**Screening of crystals that contain antimony for a chosen value of the effective electron mass**

Using the unnamed code at the r2SCAN level, I search 14 crystals that contain antimony for an effective electron mass of 0.05 mₑ, with a tolerance of 0.01 mₑ, calculating one candidate at a time. Earlier calculations give the minimum direct gap for each candidate, as summarised below.

```
candidate,structure,minimum direct gap (eV)
Ga5SbAs4,Imm2,0.517
Ba2AlSbO6,P4/mmm,1.511
AlGa3Sb3P,Pmm2,0.531
Ba2ScSbO6,P4/mmm,1.399
Al3Ga3Sb2As4,Cm,1.068
AlGa2In2Sb5,I-4m2,0.425
Sr2Ca2BiSbO,I4mm,1.270
RbGaSbH,P3m1,1.044
NaSb,P2_1/c,0.882
SrBiSbO6,P312,2.484
BSbO4,I4_1/amd,2.432
Cd2Sb2O7,C2/m,2.164
AlIn4Sb5,R3m,0.321
Al4SbAs3,Cm,1.540
```

For crystals that contain antimony, earlier results indicate that the effective electron mass is mostly larger where the minimum direct gap is larger. This guides my choice.

For the first candidate, AlGa3Sb3P, the calculation gives 0.15 mₑ. The value lies above the target, so I select AlIn4Sb5, with a smaller minimum direct gap of 0.321 eV. I find 0.02 mₑ. From a linear estimate based on the last two results, I expect the target near a minimum direct gap of 0.369 eV. The nearest remaining candidate is AlGa2In2Sb5, at 0.425 eV, which yields 0.03 mₑ. With the result below the target, I move to Ga5SbAs4, whose minimum direct gap of 0.517 eV is larger. The calculation gives 0.04 mₑ. I therefore take this crystal as the one I was looking for, since its result meets the target within the tolerance. In total I made four runs.